Among 10 crystals of space group P31m that contain sulfur, we looked for a crystal with a band gap of 1.0 eV, within 0.1 eV. Each candidate was calculated separately with PBE+D3(BJ) in GPAW.

The mean atomic mass of each candidate was already known and is listed below.

| candidate | mean atomic mass (u) |
|---|---|
| Hf3TeSe2S3 | 102 |
| Ga9In3TeSe2S9 | 64 |
| Ga6In6TeSe9S2 | 84 |
| Hf3Te2SeS3 | 107 |
| Ga6In6Te5SeS6 | 84 |
| Ga12Te9SeS2 | 89 |
| Ga12Te9Se2S | 91 |
| Al2Ga9InSe3S9 | 55 |
| Ga3In9TeSe6S5 | 84 |
| Al4TeSe2S | 53 |

We used a trend seen in earlier results for crystals of space group P31m that contain sulfur: a higher mean atomic mass mostly went with a smaller band gap.

The calculation for the first candidate, Ga12Te9SeS2, gave 0.4 eV. The result was below the target, and we moved to a lower mean atomic mass with Ga9In3TeSe2S9 (64 u), which gave 1.0 eV. That result matched 1.0 eV within the tolerance, so the search stopped after two runs.